To locate the biaxial strain in the (100) plane that brings the volume per atom of TiNb4N5 (I4/mmm) to 10.818 Å³ (tolerance 0.008 Å³), we carried out a series of SevenNet-l3i5 calculations with SevenNet. Calculations are available only at the following settings: -0.5, 0, +0.5 and +1 %.

We began at 0 %, which yields 10.864 Å³. Because stretching a crystal usually gives it more volume, a value that is too high indicates on which side the target lies. The next run was therefore made at -0.5 % and yielded 10.815 Å³. The tolerance is thus satisfied, and the search terminates after two runs. By interpolation, the setting that would give exactly 10.818 Å³ is estimated at about -0.469 %.